Using VASP and LDA, the density is calculated for candidates from a set of 15 crystals that contain caesium, one at a time, until a value within 0.10 g/cm³ of 5.20 g/cm³ is found. The mean atomic mass of each candidate is already known and is listed below.

| candidate | structure | mean atomic mass (u) |
|---|---|---|
| Cs2Cd3SN2 | P6/mmm | 82.9 |
| CsK4 | C2/m | 57.9 |
| CsPb2Br5 | I4/mcm | 118.4 |
| Cs4GeSnPb2I12 | Pm | 133.0 |
| CsPt2Se3 | R-3m | 126.7 |
| CsCdF3 | cubic perovskite | 60.5 |
| Cs2SnI5Br | I4mm | 122.1 |
| CsPbHBr2 | P4/mmm | 100.2 |
| Cs2LiYF6 | Fm-3m | 47.6 |
| CsBiO2 | P4mm | 93.5 |
| CsKCrF6 | F-43m | 37.6 |
| CsKWF6 | P4_2/mmc | 52.2 |
| CsW2O6 | Fd-3m | 66.3 |
| Cs2Zn3SN2 | P6/mmm | 65.3 |
| Cs2SnCl6 | Fm-3m | 66.4 |

Selection rule, valid for crystals that contain caesium: a higher mean atomic mass mostly indicates a higher density, according to earlier results.

The search begins with CsW2O6, which gives 7.30 g/cm³.

The value is too high. CsKCrF6, with its lower mean atomic mass of 37.6 u, is calculated next and yields 3.90 g/cm³.

From a linear estimate, the target corresponds to a mean atomic mass near 48.6 u. Cs2LiYF6, with 47.6 u, is the nearest remaining choice and gives 5.06 g/cm³.

Joining the last two results by a straight line gives a mean atomic mass of about 48.8 u for the target. The closest candidate left is CsKWF6, at 52.2 u, which yields 5.29 g/cm³.

The search is complete: the crystal sought has been identified after four runs.